Which of 10 crystals of space group P-6m2 that contain ruthenium has a density of 11.2 g/cm³, within 0.1 g/cm³? The density is calculated for one candidate at a time. The calculations use PBEsol in Quantum ESPRESSO 7.5.

The table lists the mean atomic mass of each candidate. These values are already known.

```
candidate   mean atomic mass (u)
RhRu3                     101.53
Ru2SiO                     61.56
NiRu2Mo                    89.20
CoNiRu2                    79.94
RhRu9                     101.25
NiPd2RuGe2                 86.31
PtRu5                     116.74
Ru2GeO                     72.69
Ru2CO                      57.54
Mn6PdRu                    67.14
```

Among crystals of space group P-6m2 that contain ruthenium, a higher mean atomic mass mostly goes with a higher density. Earlier results show this. We use it to pick the next candidate.

The first candidate is Ru2GeO. Its density comes out at 9.9 g/cm³.

This lies below the target. A higher mean atomic mass should help. NiPd2RuGe2 is taken next, with a mean atomic mass of 86.31 u. The result is 10.5 g/cm³.

A straight line through the last two results puts the target at a mean atomic mass of about 102.20 u. Among the crystals left, RhRu3 comes nearest, at 101.53 u. It gives 12.6 g/cm³.

Use a straight line through the two latest results. It suggests a mean atomic mass of about 91.38 u. The nearest candidate left is NiRu2Mo, at 89.20 u. It gives 11.2 g/cm³.

This crystal meets the target of 11.2 g/cm³. The search is complete.